## Targeting a given maximum zone-centre phonon frequency without LO shift within crystals of space group R3m

Calculations with PET-OMat-S in UPET were performed for one candidate at a time, to identify which of 11 crystals of space group R3m has a maximum zone-centre phonon frequency without LO shift of 732 cm⁻¹ within 20 cm⁻¹. The mean nearest-neighbour distance of each candidate, taken from earlier calculations, is listed below.

| candidate | mean nearest-neighbour distance (Å) |
|---|---|
| Al2Ga3Sb2As3 | 2.5286 |
| Hf2Ti3C2N3 | 2.1908 |
| Nb3V3Mn2 | 2.6053 |
| Si4C | 2.0912 |
| Al2In3Sb2As3 | 2.6351 |
| TiNb3C2N2 | 2.1930 |
| ZnAl4As4Se | 2.4596 |
| Al3AsSe3 | 2.5862 |
| Al2In3AsP4 | 2.4684 |
| B4SbAsP2 | 2.0167 |
| CrCdSe2 | 2.5587 |

Earlier results for crystals of space group R3m show that those with a larger mean nearest-neighbour distance mostly have a lower maximum zone-centre phonon frequency without LO shift. This trend guided the choice of candidates.

First, B4SbAsP2 was calculated. The result is 771 cm⁻¹. The result is too high. The next candidate, Si4C, has a larger mean nearest-neighbour distance (2.0912 Å) and gives 733 cm⁻¹. This crystal is the one sought, and the search ends after two runs.